At which pressure does the density of Si3GeC2 (C222) reach 3.827 g/cm³, within 0.010 g/cm³? r2SCAN calculations in VASP answer this. No setting other than 0, 3, 6 and 9 GPa can be run.

Starting at 0 GPa, the value is 3.756 g/cm³.
The current value is too low, and pressure raises the density. This points to 3 GPa as the next setting. It gives 3.829 g/cm³.
This is within the tolerance, so the search ends.